This search concerns 11 crystals that contain magnesium, of which one with a formation energy within 0.07 eV/atom of −2.06 eV/atom is to be found. Each candidate is evaluated separately in Quantum ESPRESSO with PBEsol.

The mean nearest-neighbour distance of each candidate is known from earlier calculations and is listed below.

| candidate | structure | mean nearest-neighbour distance (Å) |
|---|---|---|
| Li2MgGeSe4 | I-42m | 2.4308 |
| MgCd2Hg3O6 | Cm | 2.1268 |
| MgSiSbN | P3m1 | 2.0403 |
| MgZn2Se3 | P3m1 | 2.4560 |
| MgZn5S6 | P3m1 | 2.3274 |
| MgGaN | P4/nmm | 1.9551 |
| Mg3ZnSi2O8 | R-3m | 1.7840 |
| Mg6TeSeO12 | R-3 | 1.9154 |
| MgZn4Te3Se2 | I-4m2 | 2.5588 |
| MgCdSn2O6 | R3 | 2.0689 |
| MgAl | R-3m | 2.9916 |

Among crystals that contain magnesium, a larger mean nearest-neighbour distance has mostly been found together with a higher formation energy in earlier results, and the search is guided accordingly.

The search begins with MgCdSn2O6, giving −1.83 eV/atom. Since the value was above the target, MgGaN was tried next, with a smaller mean nearest-neighbour distance of 1.9551 Å. The result was −0.56 eV/atom. Against the expected trend, MgGaN moved the value further from the target. Factors other than the mean nearest-neighbour distance therefore play a part, and the search goes on. As the last result is too high, Mg3ZnSi2O8, with a smaller mean nearest-neighbour distance (1.7840 Å), was calculated next and gave −2.64 eV/atom. Joining the last two results by a straight line, the target corresponds to a mean nearest-neighbour distance of approximately 1.8317 Å. The calculation for Mg6TeSeO12, the nearest remaining candidate at 1.9154 Å, gave −2.07 eV/atom. The value falls within the tolerance, so the search was stopped at this crystal.